For MgCdGeSnO6 (R3), the biaxial strain in the (0001) plane is to be found at which the effective hole mass comes to 1.957 mₑ, with a tolerance of 0.010 mₑ. The runs are done with PBEsol in GPAW. Runs can be performed at the following settings only: -3, -1.5, 0, +1.5 and +3 %.

The search is started at 0 %, where 1.894 mₑ results. This is too low, and with one run it is not yet known which way to go. A second run is made at -3 %, giving 1.635 mₑ. Since the last step was in the wrong direction, the next run is made at +1.5 %, where 1.964 mₑ is found. With this, the target of 1.957 mₑ is met within the tolerance, and the search is ended.